## Looking through crystals that contain tungsten for a given elastic constant C11

The goal is an elastic constant C11 of 158 GPa, within 2 GPa, found among 10 crystals that contain tungsten. The elastic constant C11 of each candidate is calculated in turn with PET-OMat-S+D3(BJ) in UPET 0.3.1. Earlier calculations give the formation energy for each candidate:

| candidate | structure | formation energy (eV/atom) |
|---|---|---|
| WMoTe4 | P-6m2 | -0.18 |
| WS2 | P6_3/mmc | -0.95 |
| WMoTe2Se2 | P-6m2 | -0.36 |
| WMo3Se2S6 | P-6m2 | -0.89 |
| WMoSe2S2 | P-6m2 | -0.78 |
| W2Mo2Te3Se5 | P3m1 | -0.43 |
| WSe2 | P6_3/mmc | -0.56 |
| WMo3S8 | P-6m2 | -1.00 |
| WSeS | P-3m1 | -0.75 |
| WMoTe2S2 | P-6m2 | -0.48 |

Among crystals that contain tungsten, a higher formation energy has mostly gone with a lower elastic constant C11 in earlier results. That guides the choice here.

The search opens with WS2, whose elastic constant C11 is 231 GPa. That is too high, so next is a crystal with a higher formation energy. This is W2Mo2Te3Se5, at -0.43 eV/atom, and it gives 157 GPa. That fits the target of 158 GPa. The crystal is found after two runs.